The task is to identify which of 14 point defects in crystals that contain nitrogen has a change in volume per atom within 0.200 % of 1.625 %, calculating the change in volume per atom with r2SCAN in VASP 6.6.1 for one candidate at a time. Earlier calculations give the distance to the site's neighbours of each candidate, listed below.

| candidate | crystal structure | defect | mean distance to neighbours (Å) |
|---|---|---|---|
| TaWMo2N4 | P-6m2 | Sn-doped, cell of 32 atoms | 2.40 |
| Sc5AlN6 | C2/m | C-doped, cell of 24 atoms | 2.26 |
| YSc3InN5 | R3m | O-doped, cell of 30 atoms | 2.34 |
| Nb2CN | P3m1 | 16.7% Ta | 2.21 |
| Al3AsPN | P3m1 | Te-doped, cell of 24 atoms | 2.60 |
| Zr3HfCN3 | R3m | S-doped, cell of 32 atoms | 2.51 |
| Zr3Si3N8 | R3 | Ge-doped, cell of 28 atoms | 2.38 |
| WMoN2 | P3m1 | 4.17% S | 2.33 |
| TiTa2Nb3N6 | P3m1 | 16.7% Cl | 2.68 |
| TaNbCN | P-6 | 16.7% P | 2.37 |
| Al2GaInN4 | I-4 | Zn-doped, cell of 32 atoms | 2.01 |
| NbN | NiAs type | Se-doped, cell of 36 atoms | 2.41 |
| Ca3LiMgB3N6 | R-3m | O-doped, cell of 28 atoms | 1.35 |
| Sc5Al2N7 | C2/m | 14.3% C | 2.23 |

The search draws on a trend seen earlier for point defects in crystals that contain nitrogen: a larger distance to the site's neighbours mostly comes with a larger change in volume per atom.

The first candidate is O-doped Ca3LiMgB3N6, with a change in volume per atom of 0.340 %.

To bring the value up, Zn-doped Al2GaInN4 is chosen for its larger distance to the site's neighbours of 2.01 Å. It yields 0.956 %.

The result falls short of the target. Moving to a larger distance to the site's neighbours, we take Sc5Al2N7 with 14.3% C (2.23 Å), which gives 1.675 %.

The search therefore ends: this is the crystal sought.